**Which of the crystals of the NiAs type comes closest to the wanted density**

Which of 10 crystals of the NiAs type has a density of 5.2 g/cm³, within 0.2 g/cm³? The density is calculated with TPSS in VASP, one candidate at a time. The mean atomic mass of each candidate is already known and is listed below.

| candidate | mean atomic mass (u) |
|---|---|
| NbN | 53.5 |
| NiBi | 133.8 |
| NiS | 45.4 |
| TiS | 40.0 |
| ZrN | 52.6 |
| NbAs | 83.9 |
| CoS | 45.5 |
| AgPt | 151.5 |
| NiSe | 68.8 |
| InN | 64.4 |

Previous results for crystals of the NiAs type relate the two properties. Those with a higher mean atomic mass mostly have a higher density, and this directs the choice.

The calculation for NiSe, the first candidate, yields 7.5 g/cm³. A value above the target calls for a lower mean atomic mass. The choice is TiS, whose mean atomic mass is 40.0 u, and its result is 4.5 g/cm³. A straight line through the last two results puts the target at a mean atomic mass of about 46.7 u. Of the remaining candidates, CoS is nearest, with 45.5 u. It gives 6.1 g/cm³. The value lies above the target. Next comes NiS, which has a lower mean atomic mass, namely 45.4 u, and gives 5.7 g/cm³. No crystal was found. The mean atomic mass sought lies between 40.0 u and 45.4 u, according to the results obtained and the rule that directed the search. There is no untried candidate within these bounds. Of the crystals computed in four runs, NiS came closest, with 5.7 g/cm³.